The question is this. At what biaxial strain in the (001) plane does the band gap of Si2GeN4 (P2_1/m) reach 3.58 eV, within 0.02 eV? We answer it with GFN1-xTB calculations in tblite 0.8.0. We can only run the calculations at -2, -1, 0, +1 and +2 %.

At 0 %, the starting point, the value is 3.69 eV. The result lies above the target, and one run gives no direction. So we also run at -1 %, which gives 3.77 eV.

A straight line through the last two runs reaches the target at about +1.4 %. The nearest setting available is +1 %. It gives 3.59 eV. This is close enough: 3.59 eV at +1 %. The search is over after three runs.